Question: which of 14 crystals that contain aluminium reaches a longitudinal speed of sound of 4.82 km/s, within 0.20 km/s? I compute candidates one by one using SevenNet-l3i5 in SevenNet.

For each candidate, the volume per atom is already known from earlier calculations:

```
candidate      structure  volume per atom (Å³)
Al5GaSb5As            Pm                29.138
ScAlIn2O6            R-3                11.572
AlGaAg2S4            I-4                21.950
Hf5Al2C3            R-3m                16.010
LaYAl2O6           P-3m1                12.887
YSc4AlN6            C2/m                11.649
Sc2AlN3               R3                12.668
Nb2AlCo7Mo3          R3m                12.942
Al2CoIr           P4/mmm                12.524
AlCo2              P-3m1                11.508
AlBi3O6               R3                14.488
Al2RhRu               Pm                13.492
Nb5Al2C3            R-3m                14.138
Al2GaIn5As2P6         Cm                24.880
```

Within crystals that contain aluminium, earlier results link a larger volume per atom to a lower longitudinal speed of sound in most cases. I let this steer the search.

Starting with Al2CoIr, I obtain 5.71 km/s. The result is above the target. Next is Hf5Al2C3, whose volume per atom is larger at 16.010 Å³. It gives 4.85 km/s. This is the crystal I was looking for, so the search ends here.